Crystals that contain platinum screened for a given formation energy

We searched 14 crystals that contain platinum for one with a formation energy of −0.96 eV/atom, within 0.04 eV/atom, calculating the formation energy of each candidate in turn with PBEsol in VASP.

The table below gives the volume per atom for each candidate, taken from calculations made earlier.

```
candidate      structure  volume per atom (Å³)
Co2NiPtSi4            Pm                12.384
PdPt2RuGe4            Pm                15.733
NbPt                Pmma                15.870
Al3Pt              Pm-3n                15.059
TiCo3Pt3Mo         P-4m2                13.121
RbKPtI6            F-43m                38.012
AgPt             WC type                15.641
Al4Pt3Rh              R3                14.239
MnFeNiPt          P4/mmm                12.489
La2CdPtGe2         P-6m2                23.611
La3Pt3As4          I-43d                21.820
Ta3Nb3GaPt            R3                16.873
MnCo5NiPt           Immm                11.244
Ti2NiPtSi2Ge2         Pm                14.757
```

Previous results for crystals that contain platinum pointed to a lower formation energy in those with a larger volume per atom, and this served as the guide for the search.

The calculation for the first candidate, Al3Pt, gave −0.53 eV/atom. Since the value was too high, the next candidate had a larger volume per atom. This was La2CdPtGe2, with a volume per atom of 23.611 Å³, and it gave −0.84 eV/atom. The result was above the target, and we moved to a larger volume per atom with RbKPtI6 (38.012 Å³), which gave −0.97 eV/atom. That result matched −0.96 eV/atom within the tolerance, so the search stopped after three runs.